### Volume per atom of BaCaTi2O6 (P4/mmm) as a function of biaxial strain in the (001) plane

We search for the biaxial strain in the (001) plane that brings the volume per atom of BaCaTi2O6 (P4/mmm) to 12.30 Å³ ± 0.01 Å³, using rigid-ion Morse in LAMMPS. The accessible settings are limited to 0, +0.5, +1 and +1.5 %.

A first calculation at +0.5 % returns 12.17 Å³. The search moves to +1 %, because the value is too low and stretching a crystal usually gives it more volume. The result there is 12.24 Å³.

A linear estimate from the last two points gives about +1.43 %. The closest setting available, +1.5 %, gives 12.30 Å³. This is within the tolerance, so the search ends after three runs.